This search uses PBE in VASP to find out at which biaxial strain in the (001) plane the minimum direct gap of Al3InO6 (Cm) comes to 3.173 eV, within 0.008 eV. The available settings are limited to -1, -0.5, 0, +0.5 and +1 %.

We start at -0.5 %, which gives 3.339 eV. This is too high, and the right direction is not yet known. At -1 %, the second run gives 3.345 eV. The last step went the wrong way, so the next run is at 0 %, on the other side. It gives 3.312 eV. That moved in the right direction, though not far enough. Going on to +1 % gives 3.178 eV. That falls within tolerance, which finishes the search in four runs.

For reference, the runs described so far are collected below in the order in which they were made.

| strain (%) | minimum direct gap (eV) |
|---|---|
| -0.5 | 3.339 |
| -1 | 3.345 |
| 0 | 3.312 |
| 1 | 3.178 |